Target: a volume per atom of 10.51 Å³ for TiC (rock salt), within 0.20 Å³. Calculations with PBE in the unnamed plane-wave code search over isotropic strain. Only the settings -1.19, -0.8, 0, +2.86 and +3.02 % are available for runs.

Starting at 0 % gives 10.17 Å³. So far the result is too low, and a stretched lattice has more volume per atom. The search therefore moves to +3.02 %: 11.12 Å³. One side of the target is at 0 %, the other at +3.02 %. The run at +2.86 %, between them, gives 11.07 Å³. Neither 0 % nor +2.86 % gives a result within tolerance of the target, 10.51 Å³, although the target lies between their results. The nearer one is 0 % (10.17 Å³). By a straight line between the two, the target would be reached at about +1.08 %.